**Selection of a crystal with a given electron affinity from a set of films with (11-20) faces**

Which of 12 films with (11-20) faces has an electron affinity of 1.196 eV, to within 0.100 eV, is determined by calculating one candidate after another with r2SCAN in the unnamed code. The following table lists the band gap of the candidates as determined in earlier calculations.

| candidate | crystal structure | film | band gap (eV) |
|---|---|---|---|
| InCuO2(11-20) | R-3m | 8.4 Å | 0.457 |
| InGaZnO4(11-20) | R3m | 4.9 Å | 1.556 |
| Li5NCl2(11-20) | R-3m | 5.4 Å | 1.978 |
| MgZnO2(11-20) | R3m | 6.5 Å | 2.393 |
| ZnCdTe2(11-20) | P3m1 | 8.8 Å | 2.249 |
| PbTe(11-20) | NiAs type | 9.0 Å | 0.906 |
| AlGaPN(11-20) | R3m | 8.6 Å | 0.449 |
| Ca2SF2(11-20) | – | 10 Å, Ca at the surface | 3.568 |
| ZnS(11-20) | wurtzite | 3.8 Å | 3.646 |
| Y2ScAlO6(11-20) | P-6m2 | 5.3 Å | 3.458 |
| MnZn4Se5(11-20) | R3m | 8.2 Å | 1.651 |
| Ga2PN(11-20) | P3m1 | 5.3 Å | 1.329 |

Earlier results for films with (11-20) faces show that those with a larger band gap mostly have a smaller electron affinity. This was used to guide the choice of candidates.

1. For AlGaPN(11-20), the first candidate, the electron affinity is calculated to be 4.369 eV.
2. As the value exceeds the target, a candidate with a larger band gap is chosen, namely Ca2SF2(11-20) (3.568 eV), which yields 1.202 eV.

As this value lies within the tolerance of the target, the search among the crystals was concluded with this candidate.